Selection by formation energy within a set of crystals that contain hafnium

The aim was to find, among 12 crystals that contain hafnium, a crystal whose formation energy equals -1.87 eV/atom to within 0.10 eV/atom. Each candidate was calculated in turn using PBEsol in VASP 6.6.1.

The table below gives the mean nearest-neighbour distance of every candidate as known from previous calculations.

```
candidate            mean nearest-neighbour distance (Å)
ZrHfO4 (P2_12_12)                                  2.035
HfTaSi2 (Pmmn)                                     2.619
Zr3HfTi2N6 (P-3m1)                                 2.195
CsRbHfI6 (F-43m)                                   3.098
HfAl3 (Cu3Au type)                                 2.868
SrHfAl2O6 (R32)                                    1.953
Hf2GeSnO8 (Cm)                                     1.920
Hf4Ta2NbC7 (C2/m)                                  2.247
HfGe2N4 (R3m)                                      1.975
Mg3HfSn2O9 (P4/mmm)                                2.159
Hf2N2O (Cm)                                        2.098
HfCuSn (P6_3mc)                                    2.667
```

Earlier data for crystals that contain hafnium suggest that the mean nearest-neighbour distance and the formation energy vary together: where the mean nearest-neighbour distance is larger, the formation energy is mostly higher as well. The choice of candidates followed this pattern.

The initial candidate was HfCuSn, whose formation energy came out at -0.33 eV/atom. Since the value was too high, Mg3HfSn2O9 was calculated next, its mean nearest-neighbour distance of 2.159 Å being smaller. The result was -1.96 eV/atom. As the value lies within the tolerance, this is the crystal sought, found after two runs.